## Search over strain along [001] under uniaxial stress for a target mean nearest-neighbour distance of GaP (zinc blende)

The task is to find the strain along [001] under uniaxial stress at which GaP (zinc blende) has a mean nearest-neighbour distance of 2.3629 Å, within 0.0008 Å. The calculations use LDA in SIESTA. Runs are possible only at 0, +1.5, +3 and +4.5 %.

A first calculation at 0 % yields 2.3467 Å. So far the value is too low. It is known that stretching a crystal usually moves its atoms apart. This points to +1.5 % as the next setting. The result is 2.3516 Å. The linear estimate from the last two runs is about +5.0 %. The next run uses the nearest available setting, +4.5 %, and gives 2.3631 Å. The result is close enough to the target. No further runs are needed.

Below is every run from this search, earliest first.

```
strain (%)	mean nearest-neighbour distance (Å)
0	2.3467
1.5	2.3516
4.5	2.3631
```